Calculations with LAK in VASP are made, candidate by candidate, to find which of 8 crystals of space group I-4m2 reaches a density of states near the Fermi level of 0.372 states/eV per atom within 0.010 states/eV per atom.

The mean nearest-neighbour distance of each candidate is known from earlier calculations and is listed below.

| candidate | mean nearest-neighbour distance (Å) |
|---|---|
| In5Sb3N2 | 2.5360 |
| TaVO4 | 1.9932 |
| AlIn2Sb2N | 2.5075 |
| AlSb2As3 | 2.6586 |
| GeSn | 2.8958 |
| TaGe | 2.6095 |
| SiSn | 2.7813 |
| Zr2Ge2SnC | 2.4474 |

A trend is known from earlier results for crystals of space group I-4m2: a larger mean nearest-neighbour distance mostly goes with a higher density of states near the Fermi level. It is applied here to guide the choice. The first candidate is GeSn, with a calculated density of states near the Fermi level of 0.424 states/eV per atom. With the result too high, SiSn is calculated next, as its mean nearest-neighbour distance of 2.7813 Å is smaller. The value obtained is 0.368 states/eV per atom. The crystal sought is thereby found, and no further candidates are examined.